Out of 10 crystals of two elements, which one has a basal-plane product of resistivity and mean free path of 6.619 ×10⁻¹⁶ Ω m², to within 0.300 ×10⁻¹⁶ Ω m²? I calculated the candidates one by one with PBE+D3(BJ) in VASP 6.6.1. Here is the volume per atom for each candidate, taken from earlier calculations:

| candidate | volume per atom (Å³) |
|---|---|
| MoCl (R-3m) | 17.013 |
| NbTe2 (CdI2 type) | 25.012 |
| TaO2 (R-3m) | 12.433 |
| VSe2 (P6_3/mmc) | 19.184 |
| TaS2 (R-3m) | 18.764 |
| SbI2 (I4/mmm) | 32.244 |
| BiI2 (I4/mmm) | 33.641 |
| NbS2 (CdI2 type) | 18.218 |
| NbO2 (R3m) | 12.270 |
| NbS2 (R3m) | 18.488 |

Among crystals of two elements, the earlier results show a trend: a larger volume per atom mostly comes with a larger basal-plane product of resistivity and mean free path. This tells us where to look.

Starting with MoCl, the calculated basal-plane product of resistivity and mean free path is 9.837 ×10⁻¹⁶ Ω m².

The value is above the target. A crystal with a smaller volume per atom is needed, so I took TaO2 (volume per atom of 12.433 Å³), and it gives 6.775 ×10⁻¹⁶ Ω m².

This crystal matches the target within tolerance, which ends the search.